I look for a degree of spin polarisation near the Fermi level of 69.53 %, within 3.00 %, among 8 crystals that contain copper. The calculations are done with r2SCAN in VASP, one crystal at a time.

For each candidate the mean nearest-neighbour distance is already available from earlier calculations. I list them here.

<table>
<tr><th>candidate</th><th>mean nearest-neighbour distance (Å)</th></tr>
<tr><td>NiCu9 (P-6m2)</td><td>2.51</td></tr>
<tr><td>ZnCuSi2O6 (R3)</td><td>1.81</td></tr>
<tr><td>LiCu2F6 (P321)</td><td>1.87</td></tr>
<tr><td>NiCu2SnS4 (I-4)</td><td>2.28</td></tr>
<tr><td>CoNi2Cu2 (R3m)</td><td>2.47</td></tr>
<tr><td>CuSnO3 (R-3)</td><td>2.04</td></tr>
<tr><td>CoCu2 (fluorite)</td><td>2.39</td></tr>
<tr><td>AlCoCuIr (P3m1)</td><td>2.51</td></tr>
</table>

Earlier results tell me that, for crystals that contain copper, the degree of spin polarisation near the Fermi level mostly goes down when the mean nearest-neighbour distance goes up. This guides which candidate I try next. To begin, I calculate CoNi2Cu2 and obtain a degree of spin polarisation near the Fermi level of 59.69 %. That is too low, so I turn to a crystal with a smaller mean nearest-neighbour distance: CoCu2, at 2.39 Å. It gives 22.42 %. With CoCu2 the value went the wrong way, contrary to the rule of thumb. Clearly the mean nearest-neighbour distance does not decide everything, and the search continues. Since the value lies below the target, I choose a crystal with a smaller mean nearest-neighbour distance. This is CuSnO3 (2.04 Å), which gives 100.00 %. That is too high, so I turn to a crystal with a larger mean nearest-neighbour distance: NiCu2SnS4, at 2.28 Å. It gives 67.84 %. This is close enough to the target of 69.53 %, so I stop here with this crystal after four runs.